### Adjusting the strain along [001] under uniaxial stress to reach a set uniaxial stress in LiGaO2 (P4/mmm)

Using LDA in VASP, we determined the strain along [001] under uniaxial stress required for the uniaxial stress of LiGaO2 (P4/mmm) to equal 8.1 GPa within 0.9 GPa. Runs are available at -1.6, -0.8, +0.8 and +1.6 % and at no other settings.

The search started at -0.8 %, where the value obtained was -4.5 GPa.

The value obtained so far was too low. Since more stretching needs more tensile stress, the next run used +1.6 %, which gave 8.1 GPa. The result is within the tolerance, and no further runs were needed. In total the search took two runs.